The task: find, among 16 films with (11-20) faces, a crystal whose surface energy is 1.24 J/m² within 0.05 J/m². We run PET-OMAD-S+D3(BJ) in UPET, one candidate at a time.

Earlier calculations provide the mean nearest-neighbour distance for every candidate, listed in the following table.

```
candidate           crystal structure    film  mean nearest-neighbour distance (Å)
Ga5AsP4(11-20)                    R3m   5.8 Å                                2.330
AlB2P3(11-20)                    P3m1   6.8 Å                                1.983
AlP(11-20)                   wurtzite   7.8 Å                                2.321
InN(11-20)                   wurtzite   7.2 Å                                2.094
ScGaN2(11-20)                    P3m1   8.4 Å                                1.937
GaCuTeS(11-20)                    R3m   7.9 Å                                2.301
YAgSe2(11-20)                    P3m1   6.2 Å                                2.593
In2S3(11-20)                      R-3  12.9 Å                                2.483
Al2GaIn2As5(11-20)                R3m   8.3 Å                                2.483
GaInO3(11-20)                     R3c   7.9 Å                                1.949
Al4C3(11-20)                     R-3m   8.4 Å                                1.948
Cd2SeS(11-20)                     R3m   6.3 Å                                2.493
ZnCdSe2(11-20)                    R3m   4.1 Å                                2.417
Al5As2P3(11-20)                   R3m   5.9 Å                                2.352
Al3As2P(11-20)                   P3m1   4.0 Å                                2.355
AlGa2As2P(11-20)                 P3m1   5.9 Å                                2.379
```

We can use what is known for films with (11-20) faces. In earlier results, those with a larger mean nearest-neighbour distance mostly had a lower surface energy, so that is how we pick.

We start with ScGaN2(11-20): 1.84 J/m². Too high, which points to a larger mean nearest-neighbour distance. InN(11-20), at 2.094 Å, gives 1.78 J/m². That is too high, so the next pick has a larger mean nearest-neighbour distance: AlP(11-20), at 2.321 Å. It gives 1.21 J/m². That matches the target 1.24 J/m² within the tolerance, so this is the crystal we wanted.